We want the volume per atom of VCrB7C (Pm) to be 7.335 Å³, within 0.010 Å³. The question is which biaxial strain in the (001) plane gives this. Calculations with AM05 in VASP 6.6.1 answer it. The allowed settings are 0, +0.75, +1.5 and +2.25 %. We cannot run a calculation at any other setting.

First, a run at 0 %. This gives 7.232 Å³. The value so far is too low. We know that stretching a crystal usually gives it more volume. So the next setting is +0.75 %, on the side this points to. It gives 7.331 Å³. This is within the tolerance, so the search ends.